### TaMnGe4 (C2/m): strain along [010] under uniaxial stress required for a target volume per atom

For TaMnGe4 (C2/m), the aim is a volume per atom of 14.71 Å³, within 0.01 Å³, by adjusting the strain along [010] under uniaxial stress. Each run is calculated with PBEsol in GPAW 26.7.0. No settings other than -1.2, 0, +1.2 and +2.4 % were accessible to the calculations.

The first run, at 0 %, gives 14.77 Å³.

The result is too high, and because stretching a crystal usually gives it more volume, the search moves to -1.2 %, where the value is 14.71 Å³.

The search thus ends after two runs, the target of 14.71 Å³ being met within the tolerance.